The question is which biaxial strain in the (001) plane brings the mean nearest-neighbour distance of HfTi3N4 (Cmmm) to 2.145 Å, with a tolerance of 0.002 Å. It is answered with PBEsol calculations in Quantum ESPRESSO 7.5. Only the following settings can be computed: -1, 0, +1 and +2 %.

The initial run is at 0 %. It gives 2.128 Å.

The last result is too low. Given that stretching a crystal usually moves its atoms apart, the search moves to +2 %. This setting yields 2.144 Å.

This run is within the tolerance. No further settings are tried.